Searching among films with (010) faces that contain carbon for a crystal with a prescribed density of states near the Fermi level

The aim of this numerical experiment is to find, among 8 films with (010) faces that contain carbon, one whose density of states near the Fermi level is 0.161 states/eV per atom within 0.010 states/eV per atom. The density of states near the Fermi level is calculated with PBEsol in Quantum ESPRESSO, one candidate at a time.

For each candidate, the mean nearest-neighbour distance is already known from previous calculations, as the table shows.

| candidate | crystal structure | film | mean nearest-neighbour distance (Å) |
|---|---|---|---|
| Zr2Hf3C5(010) | Immm | 6.9 Å | 2.264 |
| Ta3NbC4(010) | C2/m | 7.9 Å | 2.138 |
| YNiC2(010) | Amm2 | 6.7 Å | 1.789 |
| Zr3CN2(010) | Immm | 6.9 Å | 2.231 |
| HfTi2CN2(010) | Imm2 | 4.3 Å | 2.090 |
| HfTiC(010) | Cmmm | 3.8 Å | 2.140 |
| Ti4CN3(010) | C2/m | 6.0 Å | 1.997 |
| TiMo3CN(010) | Imm2 | 4.2 Å | 2.083 |

In earlier results for films with (010) faces that contain carbon, those with a larger mean nearest-neighbour distance have mostly shown a lower density of states near the Fermi level, and the selection of candidates relies on this.

The calculation for Zr3CN2(010), the first candidate, yields 0.299 states/eV per atom.

This is too high, so the next candidate should have a larger mean nearest-neighbour distance. We choose Zr2Hf3C5(010), whose mean nearest-neighbour distance is 2.264 Å, and obtain 0.164 states/eV per atom.

Since the value falls inside the tolerance, the search ends here with this crystal as the one sought.